The search covers 17 crystals that contain aluminium, with a minimum direct gap of 3.8 eV, within 0.2 eV, as the aim. One candidate at a time is calculated with PBEsol in VASP. The mean nearest-neighbour distance of each candidate, known from earlier calculations, is listed below.

| candidate | mean nearest-neighbour distance (Å) |
|---|---|
| Lu2AlBiO6 (I4/m) | 1.9937 |
| Al3B4N7 (R3m) | 1.6181 |
| LaScAl2O6 (Fm-3m) | 2.0028 |
| Al4CSN2 (I-42m) | 1.9765 |
| GaAl3N4 (P3m1) | 1.9025 |
| YScAl2O6 (P4/mmm) | 1.9661 |
| Mg2AlAgTe4 (I-42m) | 2.6850 |
| Lu2AlGaO6 (C2/m) | 1.9698 |
| Al6As5P (Pm) | 2.4290 |
| YAlO3 (Pnma) | 1.9702 |
| ScAlO3 (R3c) | 1.9130 |
| AlGa5P6 (R3) | 2.3535 |
| Al2Cu2SeS3 (C2) | 2.2851 |
| Al3GaB2As6 (P31m) | 2.2347 |
| Lu2ScAlO6 (R-3) | 1.9802 |
| Ca2AlBiO6 (Fm-3m) | 2.0715 |
| Al5SbAs4 (I-4m2) | 2.4891 |

Since earlier results for crystals that contain aluminium mostly pair a larger mean nearest-neighbour distance with a smaller minimum direct gap, the search is steered accordingly. The first candidate is Ca2AlBiO6, with a minimum direct gap of 0.6 eV. Since the result is too low, Al3B4N7 is taken next, with its smaller mean nearest-neighbour distance of 1.6181 Å. It gives 3.8 eV. This crystal matches the target, and the search ends here.